Looking for a change in volume per atom of 2.7 % within 0.2 % among 12 bismuth-doped crystals, calculating one candidate at a time with PBEsol in VASP. Each candidate's distance to the site's neighbours is known from previous calculations and listed below.

```
candidate    crystal structure                      defect  mean distance to neighbours (Å)
K2BaMgP2O8               P-3m1  Bi-doped, cell of 42 atoms                           1.9751
Ag3Au3Sn2                P-6m2  Bi-doped, cell of 24 atoms                           3.0396
Mg4TeSe3                 P-43m  Bi-doped, cell of 32 atoms                           2.8456
GeSb2Te2Se2               R-3m  Bi-doped, cell of 28 atoms                           3.0267
MgSiO3                     R-3  Bi-doped, cell of 40 atoms                           2.4416
OsSe2                     Pa-3  Bi-doped, cell of 24 atoms                           2.6235
GeSn2Te4                   P-1  Bi-doped, cell of 35 atoms                           3.1146
CdHg2Se3                  P3m1  Bi-doped, cell of 24 atoms                           2.8360
Sn2SbCl                   R-3m  Bi-doped, cell of 28 atoms                           3.0956
SnPb3Te3Se              P4/mmm  Bi-doped, cell of 32 atoms                           3.1851
SnSiO4                  C222_1  Bi-doped, cell of 24 atoms                           2.1169
Cd4Se3S                   P3m1  Bi-doped, cell of 32 atoms                           2.8133
```

Earlier work on bismuth-doped crystals suggests a rule of thumb: where the distance to the site's neighbours is larger, the change in volume per atom is mostly smaller. We follow it here. Bi-doped GeSb2Te2Se2 goes first and gives 1.4 %. Too low, so we chose Bi-doped OsSe2, with a smaller distance to the site's neighbours of 2.6235 Å. It gives 2.6 %. This one fits 2.7 % within the tolerance, so the search ends here after two runs.